# Search among crystals that contain strontium for a target elastic constant C13

To identify a crystal with an elastic constant C13 of 49.87 GPa (tolerance 3.00 GPa) among 14 crystals that contain strontium, candidates were calculated sequentially with PBEsol in GPAW. Values of formation energy for each candidate, from earlier calculations, are listed below.

<table>
<tr><th>candidate</th><th>structure</th><th>formation energy (eV/atom)</th></tr>
<tr><td>Sr2AgPtAs2</td><td>P-6m2</td><td>-0.8791</td></tr>
<tr><td>NaSr2SiI</td><td>P4mm</td><td>-0.5892</td></tr>
<tr><td>Sr2TiPbO6</td><td>P4/mmm</td><td>-2.4204</td></tr>
<tr><td>SrHf2PbO6</td><td>P4/mmm</td><td>-2.9485</td></tr>
<tr><td>SrCuO2</td><td>P4/mmm</td><td>-1.7619</td></tr>
<tr><td>SrAlGeH</td><td>P3m1</td><td>-0.5356</td></tr>
<tr><td>SrCa2F6</td><td>I4/mmm</td><td>-3.9262</td></tr>
<tr><td>KSr2AsI2</td><td>P-6m2</td><td>-1.4711</td></tr>
<tr><td>Sr2PCl</td><td>R-3m</td><td>-1.7116</td></tr>
<tr><td>SrPb2</td><td>CdI2 type</td><td>-0.4069</td></tr>
<tr><td>SrCrO2</td><td>P4/mmm</td><td>-2.1407</td></tr>
<tr><td>SrIn2</td><td>P6/mmm</td><td>-0.4525</td></tr>
<tr><td>Ba2SrSi6</td><td>P-3m1</td><td>-0.4109</td></tr>
<tr><td>Sr3SeO2</td><td>P-3m1</td><td>-2.4152</td></tr>
</table>

The selection uses a trend from earlier results for crystals that contain strontium: where the formation energy is higher, the elastic constant C13 is mostly lower.

First run: SrHf2PbO6, with an elastic constant C13 of 87.21 GPa. Too high. Moving to a higher formation energy, the next run is Sr2PCl (formation energy -1.7116 eV/atom), with a result of 21.00 GPa. A linear estimate from the last two results gives a formation energy of roughly -2.2509 eV/atom. The closest remaining candidate is SrCrO2 (-2.1407 eV/atom), with a result of 70.06 GPa. From a straight line through the two most recent results, the target lies at a formation energy of about -1.9641 eV/atom. The next run is therefore SrCuO2 (formation energy -1.7619 eV/atom), giving 47.31 GPa. With this result the target of 49.87 GPa is met. This is the crystal sought.